Among 9 films with (010) faces, one with an ionisation energy of 7.3 eV, within 0.1 eV, was to be found. Candidates were calculated one at a time with HSE06@PBE in GPAW. The calculations were done on structures that had previously been relaxed with PBEsol. For each candidate the band gap was known beforehand from earlier calculations, as shown in the following table.

| candidate | crystal structure | film | band gap (eV) |
|---|---|---|---|
| GaAgTeSe(010) | Cc | 8.6 Å | 2.08 |
| AlGaPN(010) | Cm | 5.2 Å | 2.02 |
| Al3GaS6(010) | Cm | 7.2 Å | 2.58 |
| Zn2SeS(010) | Cm | 9.7 Å | 3.19 |
| GaAl3N4(010) | Cm | 4.7 Å | 3.07 |
| ZrHfO4(010) | P2_1/m | 3.6 Å | 5.54 |
| TaNbO5(010) | P2_1/m | 7.7 Å | 4.34 |
| SrSnS3(010) | Pnma | 3.9 Å | 3.73 |
| Na3AlGeSe(010) | Ima2 | 20.6 Å | 0.95 |

Earlier results for films with (010) faces show that those with a larger band gap mostly have a higher ionisation energy, and this was used to guide the choice of candidates.

A value of 6.6 eV was obtained for Al3GaS6(010), the first candidate.

To bring the result up, Zn2SeS(010) was taken next, as its band gap of 3.19 eV is larger. It gave 6.6 eV.

Too low a result was obtained, and the next candidate, SrSnS3(010), was picked for its larger band gap of 3.73 eV. Its result is 7.3 eV.

This lies within the tolerance, and the search was stopped after three runs, with this crystal as the result.